This entry finds the pressure at which the minimum direct gap of CsI (CsCl type) reaches 4.3 eV, within 0.1 eV. Calculations with r2SCAN in VASP supply each value. Runs are possible at 0, 2, 4 and 8 GPa only.

The first run, at 0 GPa, gives 4.6 eV. The first result, from a setting at the end of the range, lies above the target. The remaining settings all lie on one side, and the search picks 2 GPa from them. This run returns 4.5 eV. The last step moved the right way but not far enough, so the next run goes further, to 4 GPa. It gives 4.3 eV. This result is close enough to 4.3 eV, and the search ends after three runs.